Which of the crystals that contain titanium has the wanted minimum direct gap

Here the candidates are 10 crystals that contain titanium, and the target is a minimum direct gap of 2.857 eV within 0.080 eV. We compute it with HSE03 in VASP for one crystal at a time. We did not relax the structures again, since they had already been relaxed with PBEsol. The mean atomic mass is already known for every candidate and is listed below.

| candidate | structure | mean atomic mass (u) |
|---|---|---|
| La2TiZnO6 | R-3 | 48.71 |
| TiO2 | fluorite | 26.62 |
| TiPdGe | half-Heusler | 75.64 |
| HfTiO4 | P-3m1 | 48.39 |
| KScTi2O6 | I-42m | 27.58 |
| TiSnPb2O6 | P4/mmm | 67.70 |
| TiO2 | P4_2/nmc | 26.62 |
| HfTiO4 | P2_1/m | 48.39 |
| PbTiO3 | R3m | 60.61 |
| TiCO4 | P6_3mc | 20.65 |

For crystals that contain titanium, earlier results suggest a simple rule: a higher mean atomic mass usually means a smaller minimum direct gap. We let this rule steer the search.

We start with TiO2 (P4_2/nmc) and obtain 3.761 eV. The value exceeds the target. Next is HfTiO4 (P-3m1), with a higher mean atomic mass, namely 48.39 u. The calculation gives 4.787 eV. This is a step in the wrong direction: HfTiO4 (P-3m1) moved away from the target even though the mean atomic mass suggested otherwise. We carry on. Since the result lies above the target, I choose a candidate with a higher mean atomic mass. It is TiPdGe (75.64 u), and the result is 1.883 eV. The linear estimate through the last two points is a mean atomic mass of about 66.50 u. We calculate TiSnPb2O6, whose mean atomic mass of 67.70 u is closest, and get 2.820 eV. This is the crystal that meets the target of 2.857 eV, so the search is complete.